Out of 12 crystals with the Heusler structure that contain platinum, which one has a maximum zone-centre phonon frequency without LO shift of 359.2 cm⁻¹, to within 8.0 cm⁻¹? I calculated the candidates one by one with PBE in VASP 6.6.1.

Each candidate's mean atomic mass is known beforehand and shown below.

| candidate | mean atomic mass (u) |
|---|---|
| MnGaPt2 | 128.71 |
| LaTiPt2 | 144.23 |
| FeCo2Pt | 92.20 |
| TiZn2Pt | 93.43 |
| Ti2NbPt | 95.93 |
| LiGa2Pt | 85.37 |
| Sc2PdPt | 97.85 |
| Sc2ZnPt | 87.59 |
| TiHgPt2 | 159.65 |
| Sc2GaPt | 88.68 |
| LiSc2Pt | 72.98 |
| TaPtRu2 | 144.54 |

For crystals with the Heusler structure that contain platinum, earlier results show that those with a higher mean atomic mass mostly have a lower maximum zone-centre phonon frequency without LO shift. That helps decide which candidate to try next. For the first calculation I took Sc2PdPt. The result is 240.7 cm⁻¹. The value is below the target. A crystal with a lower mean atomic mass is needed, so I took LiSc2Pt (mean atomic mass of 72.98 u), and it gives 373.2 cm⁻¹. The linear estimate from the last two results is a mean atomic mass of roughly 75.61 u. LiGa2Pt, with 85.37 u, is the closest of those left, and its result is 327.9 cm⁻¹. To sum up the three runs: the results and the search rule point to a mean atomic mass somewhere between 72.98 u and 85.37 u for the crystal we want. Looking through the candidates not yet tried, none has a mean atomic mass in that interval. The best result so far remains 373.2 cm⁻¹, for LiSc2Pt.